### Searching among crystals of space group R3m for a given effective hole mass

Among 11 crystals of space group R3m, one with an effective hole mass of 0.265 mₑ, within 0.010 mₑ, is sought. Candidates are calculated one at a time with PBEsol in Quantum ESPRESSO 7.5. Earlier calculations give the minimum direct gap of each candidate:

<table>
<tr><th>candidate</th><th>minimum direct gap (eV)</th></tr>
<tr><td>HfSnO3</td><td>2.66</td></tr>
<tr><td>ZnAlPS</td><td>1.97</td></tr>
<tr><td>ZnCd3Te3Se</td><td>0.35</td></tr>
<tr><td>Al2In3P5</td><td>1.15</td></tr>
<tr><td>Al3InSb4</td><td>0.78</td></tr>
<tr><td>MgPbTeSe</td><td>0.90</td></tr>
<tr><td>MgZnTeSe</td><td>1.53</td></tr>
<tr><td>Ga3AlN4</td><td>2.13</td></tr>
<tr><td>Al5In2P7</td><td>1.81</td></tr>
<tr><td>NbAu3Te3Se</td><td>1.22</td></tr>
<tr><td>CuTeCN</td><td>1.52</td></tr>
</table>

In earlier results for crystals of space group R3m, minimum direct gap and effective hole mass mostly rise together, a larger minimum direct gap coming with a larger effective hole mass. The next candidate is chosen accordingly. Calculated first, Al2In3P5 gives 0.232 mₑ. The value is too low, so NbAu3Te3Se is tried next for its larger minimum direct gap of 1.22 eV. It gives 0.268 mₑ. The search therefore ends here with the crystal sought.